Our task is to locate the strain along [001] under uniaxial stress that brings the mean nearest-neighbour distance of Al2CoRu (P4/mmm) to 2.5274 Å, within 0.0010 Å, by means of MACE-MPA-0 calculations in MACE 0.3.16. Calculations are available only at the following settings: -3, -1.5, 0, +1.5 and +3 %.

The first run, at 0 %, gives 2.5334 Å.

As the value found so far is too high and stretching a crystal usually moves its atoms apart, the search continues with -1.5 %. The result at this setting is 2.5277 Å.

This lies within the tolerance of the target, and the search ends here after two runs.